Using VASP with SCAN+rVV10, the density is calculated for one candidate at a time, to find which of 12 crystals that contain strontium has a value of 6.92 g/cm³, within 0.10 g/cm³. For every candidate, the mean atomic mass is already available, as shown below.

```
candidate                  mean atomic mass (u)
SrMnSO6 (P312)                               30
SrBi2O6 (P-31m)                              67
SrHfO3 (I4/mcm)                              63
SrPbO2 (Pmc2_1)                              82
SrCaTiPtO6 (I-4)                             47
Sr2TiTaNi2As4 (C222)                         82
SrTiO3 (cubic perovskite)                    37
SrO (rock salt)                              52
SrMnWO6 (P312)                               47
SrMnTeO6 (P312)                              41
Sr2TiPtO6 (I4/m)                             51
SrTaNiAs2 (I-4m2)                            95
```

For crystals that contain strontium, previous calculations suggest that a higher mean atomic mass usually goes together with a higher density. The search made use of this trend.

Starting with SrTaNiAs2, the density comes out as 7.83 g/cm³. This is too high, so the next candidate has a lower mean atomic mass: SrPbO2, with 82 u. It gives 7.77 g/cm³. The result lies above the target, so SrBi2O6 is tried next, as its mean atomic mass is lower (67 u). It gives 6.99 g/cm³. This matches the target of 6.92 g/cm³ within the tolerance, so the search among the crystals ends here.